The target is a lattice parameter a of 4.005 Å for AlH3 (R-3c). A deviation of up to 0.020 Å is acceptable. We change the pressure and calculate with revPBE+D3(BJ) in GPAW. Only the following settings can be chosen for a run: 0, 5, 10, 15 and 20 GPa.

Let us start with 0 GPa. The result is 4.255 Å. The current value is too high. Here the physics helps, since pressure usually shortens the lattice parameters. The next setting is therefore 5 GPa. It gives 4.099 Å. A straight line through the two latest points crosses the target at roughly 8.0 GPa. So we go to 10 GPa, the nearest setting. This gives 3.997 Å. This is within the tolerance. So the search stops here.

For reference, the following table collects all the runs in the order we made them.

| pressure (GPa) | a (Å) |
|---|---|
| 0 | 4.255 |
| 5 | 4.099 |
| 10 | 3.997 |